In this exercise we ask at which pressure the lattice parameter a of La2AlGaO6 (P4/mmm) reaches 3.8047 Å, within 0.0020 Å. We answer the question with PBEsol calculations in VASP. You are limited to the settings 0, 2.5, 5 and 7.5 GPa, and no runs can be made at values in between.

A first run at 0 GPa gives a value of 3.8188 Å. Our current result is too high, and we know that pressure usually shortens the lattice parameters. This tells us which side of the range to search, and the next run, with 2.5 GPa, gives 3.8035 Å. That is close enough to the target of 3.8047 Å, and the search stops after two runs.